We're searching for the biaxial strain in the (0001) plane that gives NaTaN2 (R-3m) a minimum direct gap of 1.65 eV, plus or minus 0.01 eV, by running LDA in SIESTA at several settings. Runs exist for 0, +1.5, +3 and +4.5 %. Those are the only settings we can pick from.

At 0 %, the first calculation comes out at 1.84 eV. So the opening run was at the edge of the range, and it gave too high a value. There is no room to go further out, which means every remaining candidate is on one side. We take +3 % next and get 1.72 eV. A linear estimate from the last two points puts the target near +4.8 %. So we go to +4.5 %, the closest available setting, and get 1.65 eV. Since this is within the tolerance of the target value, there is no need for another run.